# Adjusting strain along [100] under uniaxial stress to reach a chosen volume per atom in CuSeO4 (Cmcm)

At which strain along [100] under uniaxial stress does the volume per atom of CuSeO4 (Cmcm) come to 12.676 Å³, within 0.004 Å³? Calculations with SevenNet-0, run in SevenNet 0.13.0, are used to settle this. The available settings are -1.5, -0.75, 0, +0.75 and +1.5 %, and runs at any other setting are not possible.

The search begins at 0 %, where the calculation gives 12.651 Å³. The latest result is too low. The next setting is taken from the side indicated by the fact that stretching a crystal usually gives it more volume, so the search proceeds to +0.75 %, where the value is 12.674 Å³. This result lies within the tolerance around the target of 12.676 Å³, so the search stops here after two runs.